### Matching a required density within crystals that contain boron

This memo records a search among 11 crystals that contain boron for a density of 6.6 g/cm³ within 0.4 g/cm³, calculating one candidate at a time with PET-OMAD-S in UPET. The table below gives the mean atomic mass of every candidate, which is known beforehand.

```
candidate    structure  mean atomic mass (u)
In2BN3            P3m1                  47.1
Al7BN8            P3m1                  19.5
TaW3Mo2B2P2         Pm                 100.8
LiAgB2C2          Imm2                  26.7
Ge2B13            R-3m                  19.1
Mg2HfB6           R-3m                  32.4
Al3BN4              Cm                  18.5
Al3BN4              Pm                  18.5
CaB6             Pm-3m                  15.0
In4B2As3P3          P1                  66.5
NiW2B2            Immm                  89.6
```

Guide for crystals that contain boron: a higher mean atomic mass mostly means a higher density, according to earlier results.

Candidate 1: Mg2HfB6. Result: 5.6 g/cm³. Since the value falls short of the target, In2BN3 is chosen next for its higher mean atomic mass of 47.1 u. Result: 6.4 g/cm³. This is the crystal sought, and the search ends.